11 films with (100) faces are candidates. Target ionisation energy: 5.333 eV, within 0.100 eV. Each is calculated in turn with PBEsol in GPAW 26.7.0. All structures had been relaxed with PBE before these calculations. Earlier calculations give the band gap of each candidate:

```
candidate	crystal structure	film	band gap (eV)
Pb3SeS2(100)	C2/m	19.3 Å	0.392
LiNO2(100)	Imm2	9.9 Å	2.574
SrAgSeF(100)	P4/nmm	6.3 Å	0.553
Al3Ga2As3P2(100)	Imm2	8.0 Å	1.203
Si5Ge(100)	Imm2	3.9 Å, H-capped	2.107
TiSnO4(100)	Cmmm	10.0 Å	0.815
GaIn4As5(100)	Imm2	8.6 Å	0.897
GaIn2N3(100)	Cmc2_1	5.2 Å	0.211
Ga2SbP(100)	Pmn2_1	6.2 Å	0.640
AlGa4P5(100)	I-4	17.4 Å	1.139
AlGaO3(100)	C2/m	5.9 Å	2.938
```

Among films with (100) faces, a larger band gap has mostly gone with a higher ionisation energy in earlier results. The choice follows this. Beginning with TiSnO4(100), the result is 7.545 eV. The result is too high, so GaIn2N3(100) follows, its band gap smaller at 0.211 eV. Result 4.979 eV. The last two results, joined by a straight line, reach the target at a band gap of approximately 0.294 eV. The next candidate is therefore Pb3SeS2(100) (0.392 eV), giving 4.366 eV. Contrary to the guide, Pb3SeS2(100) is further off. Band gap alone does not set the result. Continuing. To bring the value up, Ga2SbP(100) is chosen for its larger band gap of 0.640 eV. It yields 5.266 eV. It is within tolerance, so this is the crystal sought.